My goal was a maximum zone-centre phonon frequency without LO shift of 293.53 cm⁻¹ for Ga2TeSe (R3m), within 0.80 cm⁻¹, by adjusting the biaxial strain in the (0001) plane. I did the calculations in SIESTA 5.4.2 at the LDA level. The settings available to me are -2, -1, 0, +1 and +2 %, and nothing in between.

The first calculation was at 0 %. It came out at 301.12 cm⁻¹. That is too high, and from one run I couldn't tell which way to go, so I tried +1 % next. It gave 297.88 cm⁻¹. Following a straight line through the last two results, I expected the target near +2.3 %. So I tried +2 %, the nearest setting, and got 294.07 cm⁻¹. That falls within the tolerance, so I did not need further runs. It took three runs in all.